In this exercise we look for the strain along [010] under uniaxial stress at which WMoN2 (Pmma) has a density of 12.55 g/cm³, within 0.01 g/cm³. The calculations are done with PBE in VASP. Runs are available only at 0, +1, +2 and +3 %, and no intermediate settings may be used.

The first run, at 0 %, gives 12.57 g/cm³. At this stage the value is too high. It is known that stretching a crystal usually lowers its density, and so the setting +2 % should bring the value closer to the target. The run gives 12.44 g/cm³. With the target bracketed by the runs at 0 % and +2 %, we take +1 % as the next setting and find 12.51 g/cm³. Both neighbouring settings, 0 % and +1 %, miss the target of 12.55 g/cm³, one from each side, and neither comes within the tolerance. We therefore take the closer, 0 %, with 12.57 g/cm³. A linear estimate between the two results suggests that the target would be met at about +0.3 %, a setting not among those available.